Using PBEsol in CP2K, we calculate the maximum zone-centre phonon frequency without LO shift of 15 crystals that contain barium one at a time until one reaches 128 cm⁻¹, within 30 cm⁻¹. We already know the volume per atom of each candidate from previous calculations. The values are as follows.

| candidate | structure | volume per atom (Å³) |
|---|---|---|
| Ba3ZnO | Pm-3m | 32.5 |
| BaTiO3 | P4mm | 13.0 |
| Ba4Sb3 | I-43d | 41.1 |
| Ba2TiRuO6 | Fm-3m | 12.7 |
| Ba2NbGaO6 | P4/mmm | 13.4 |
| BaSrTi2O6 | Fm-3m | 12.4 |
| BaSrZr2O6 | R3m | 14.6 |
| BaCdCl2F2 | R-3m | 24.4 |
| BaTaPO2 | P4/mmm | 17.0 |
| BaSi | Cmcm | 30.5 |
| BaSn3 | Cu3Au type | 30.5 |
| BaAlGe | P-6m2 | 28.5 |
| BaAlGeH | P3m1 | 21.5 |
| BaSiO3 | cubic perovskite | 11.1 |
| BaZrO3 | cubic perovskite | 14.9 |

Earlier results on crystals that contain barium point to a trend: where the volume per atom is larger, the maximum zone-centre phonon frequency without LO shift is mostly lower. This trend guides the choice.

1. We begin the search with BaAlGe and obtain 332 cm⁻¹.
2. The value is too high. Next comes Ba3ZnO, whose volume per atom of 32.5 Å³ is larger, and it gives 196 cm⁻¹.
3. Since the value lies above the target, we move to a larger volume per atom and take Ba4Sb3, at 41.1 Å³. It yields 103 cm⁻¹.

With this crystal the search is complete after three runs, since it is the one we are looking for.